In this example, the question is at which share of Se replaced by S the band gap of Ge2TeSe (single layer) reaches 0.539 eV, within 0.007 eV. To answer it, we run calculations with PBEsol in GPAW 26.7.0. In this tutorial, the only settings we can run are 0, 25, 50, 75 and 100 %.

At 50 %, the first run comes out at 0.595 eV.

Too high so far. One run is not enough to tell the direction, so the next calculation is at 75 %, giving 0.626 eV.

From the last two runs, a linear estimate puts the target at roughly 5 %. We take 0 %, the nearest available setting, and obtain 0.536 eV.

Here the result matches the target of 0.539 eV within the tolerance, and the search ends.